Which of 9 crystals that contain magnesium has a Young's modulus of 92.65 GPa, within 8.00 GPa? We calculate the Young's modulus one candidate at a time with PET-OMat-S in UPET.

Earlier calculations provide the following values of mean nearest-neighbour distance for the candidates.

| candidate | structure | mean nearest-neighbour distance (Å) |
|---|---|---|
| MgGePb2N4 | Ama2 | 2.0369 |
| Mg6Te5Se | P31m | 2.7287 |
| MgTiIn2S6 | R3 | 2.4853 |
| Mg3CdTe3Se | P4/mmm | 2.9615 |
| Mg3Zn2CdSe6 | P3m1 | 2.5481 |
| Mg2MoB6 | P6/mmm | 1.9820 |
| MgZrInNi2 | Cmmm | 2.6200 |
| Mg3HgTe3Se | R3m | 2.7674 |
| Mg2SiGeN4 | P2_1 | 1.8641 |

For crystals that contain magnesium, those with a larger mean nearest-neighbour distance mostly have a lower Young's modulus. We use this to choose the next candidate.

We start with MgTiIn2S6, which gives 66.44 GPa. Below target. MgGePb2N4 has a smaller mean nearest-neighbour distance, 2.0369 Å, and gives 78.83 GPa. This is too low, so we pick a crystal with a smaller mean nearest-neighbour distance: Mg2MoB6, at 1.9820 Å. It gives 339.58 GPa. Summary: no hit. Expected mean nearest-neighbour distance: between 1.9820 Å and 2.0369 Å, based on the results and the search rule. Untried candidates in that range: none. Closest result: MgGePb2N4, with 78.83 GPa.